Among 12 crystals of space group R3m, we seek a minimum optical phonon frequency of 40 cm⁻¹, allowing a deviation of 4 cm⁻¹. Calculations with PET-OMat-S in UPET 0.3.1 proceed one candidate at a time.

The starting point is the mean nearest-neighbour distance of each candidate, which earlier calculations supply as follows.

```
candidate,mean nearest-neighbour distance (Å)
AlGaIn3Sb5,2.774
Al6InSb7,2.705
RuPbP2,2.361
In4Sb2AsP,2.713
Al2CoCu,2.494
LuCoNiO4,1.975
AgPdPt4Sn2,2.769
Zr2Co2BiSb,2.634
TaWSiC,2.279
CrCuS2,2.291
Ga2In3P5,2.469
In3Au2Pd,2.762
```

The choice of the next candidate follows a trend seen in earlier results for crystals of space group R3m: a larger mean nearest-neighbour distance mostly comes with a lower minimum optical phonon frequency.

We take TaWSiC first and obtain a minimum optical phonon frequency of 127 cm⁻¹.

Since the result exceeds the target, the next candidate has a larger mean nearest-neighbour distance. We take AlGaIn3Sb5 (2.774 Å) and find 22 cm⁻¹.

A linear estimate from the last two results places the target near a mean nearest-neighbour distance of 2.689 Å. We take Al6InSb7, the closest of those left at 2.705 Å, and obtain 25 cm⁻¹.

Drawing a straight line through the two latest results, we expect the target at a mean nearest-neighbour distance of roughly 2.360 Å. RuPbP2, with 2.361 Å, lies nearest among the rest. It yields 41 cm⁻¹.

The crystal therefore satisfies the condition, and the search stops here.